## Finding the pressure that gives Sc6InN7 (R-3m) a chosen lattice parameter a

What pressure brings the lattice parameter a of Sc6InN7 (R-3m) to 3.200 Å? We accept anything within 0.002 Å and find it with optB88-vdW calculations in CP2K. The list of possible settings is short: 0, 2, 4 and 6 GPa. Nothing outside that list can be run.

We begin at 0 GPa, which gives 3.214 Å. Here the physics tells us where to go: pressure usually shortens the lattice parameters. Our value is too high, so we step to 2 GPa and get 3.204 Å. Closer, but not there yet. Going further, to 4 GPa, gives 3.194 Å. There is no setting left to try. Between 2 GPa and 4 GPa, which are neighbours, the result passes 3.200 Å, but both runs fall outside the tolerance. We report 2 GPa as the closest, with 3.204 Å, and note that a straight line between the two results gives about 2.8 GPa.